Finding the share of Si replaced by Ga that gives W3Si4Ge2 (C2/m) a set distance to the site's neighbours

Target: a distance to the site's neighbours of 2.682 Å for W3Si4Ge2 (C2/m), within 0.002 Å. Calculations with MACE-MPA-0 in MACE search over share of Si replaced by Ga. Only the settings 0, 6.25, 12.5 and 25 % are available for runs.

A first calculation at 12.5 % yields 2.677 Å. That is too low, and one run does not show which way to go. A second run at 25 % gives 2.682 Å. That meets the target of 2.682 Å within tolerance. The search stops here, after two runs.